In this example we had 10 sheets that contain iodine and wanted to find one with an electron affinity of 1.475 eV, within 0.080 eV. We calculated the electron affinity with PBE+D3(BJ) in Quantum ESPRESSO 7.5, one candidate at a time.

For each candidate, the band gap was available from earlier calculations, and we gathered these values into the table below.

<table>
<tr><th>candidate</th><th>form</th><th>band gap (eV)</th></tr>
<tr><td>CdI2</td><td>turned 180°, I over I</td><td>2.3</td></tr>
<tr><td>HgI2</td><td>3 layers</td><td>1.3</td></tr>
<tr><td>MgI2</td><td>parallel, I over Mg</td><td>3.4</td></tr>
<tr><td>CdGeI4</td><td>2 layers</td><td>1.9</td></tr>
<tr><td>AuI</td><td>3 layers</td><td>1.4</td></tr>
<tr><td>Li4I2O</td><td>2 layers</td><td>4.5</td></tr>
<tr><td>Cd2AsI</td><td>single layer</td><td>0.3</td></tr>
<tr><td>LiInI2Br2</td><td>single layer</td><td>1.7</td></tr>
<tr><td>BiSbI6</td><td>single layer</td><td>2.3</td></tr>
<tr><td>LiAuI4</td><td>single layer</td><td>0.8</td></tr>
</table>

Among sheets that contain iodine, a larger band gap had mostly gone together with a smaller electron affinity in earlier results. This pattern helped us decide which candidate to try. We started with CdGeI4. Its electron affinity was 3.968 eV. The result was above the target. We therefore picked Li4I2O, with a larger band gap of 4.5 eV, and got 1.445 eV. The value lay within the tolerance, so this crystal was the one, and the search was complete after two runs.